The question was at which pressure the lattice parameter b of CsInSO (Pmm2) reached 4.081 Å, within 0.009 Å. It was answered with PBE calculations in VASP. Runs were available for 0, 1.5, 3 and 4.5 GPa, and only for these.

The run at 0 GPa came first and yielded 4.151 Å. The result up to this point was too high, and pressure usually shortens the lattice parameters. The search accordingly moved to 3 GPa, where the value was 4.022 Å. A linear estimate from the last two runs put the target at about 1.6 GPa. The run was made at 1.5 GPa, the closest setting available, and gave 4.083 Å. The result lay within the tolerance of the target, so no further runs were made.